# Finding the strain along [111] under uniaxial stress that sets the volume per atom of TiNiGe (half-Heusler)

Target: a volume per atom of 14.24 Å³ ± 0.01 Å³ for TiNiGe (half-Heusler). Setting varied: strain along [111] under uniaxial stress. Method: LDA in CP2K. Runs are available only at 0, +0.8, +1.6 and +2.4 %.

A first calculation at 0 % yields 14.08 Å³. The last result is too low. Given that stretching a crystal usually gives it more volume, the search continues with +0.8 %. The result there is 14.13 Å³. A linear estimate from the last two runs puts the target near +2.56 %. The closest setting available is +2.4 %, and it yields 14.25 Å³. This is within the tolerance, and the search ends.